We search 8 crystals that contain aluminium for a Young's modulus of 98.0 GPa, allowing 4.0 GPa. One candidate at a time is calculated with PET-MAD-S 1.6 in UPET 0.3.1.

Earlier calculations give the volume per atom of each candidate:

| candidate | structure | volume per atom (Å³) |
|---|---|---|
| Al2BAs3 | P3m1 | 19.86 |
| Al3GaSb3P | Cm | 26.90 |
| AlGa3Sb2As2 | Amm2 | 25.84 |
| AlCuBrN | I2_12_12_1 | 16.32 |
| AlGa7SbAs5P2 | Pm | 22.88 |
| BaAlSi | P-6m2 | 27.68 |
| AlNi | CsCl type | 11.73 |
| NbAlRu2 | Heusler | 14.60 |

Among crystals that contain aluminium, a larger volume per atom mostly goes with a lower Young's modulus, as earlier results show. The search uses this to pick candidates.

1. First comes NbAlRu2, whose Young's modulus is 288.8 GPa.
2. This is too high, so the next candidate has a larger volume per atom: BaAlSi, at 27.68 Å³. It gives 98.2 GPa.

This is the crystal sought. It was found after two runs.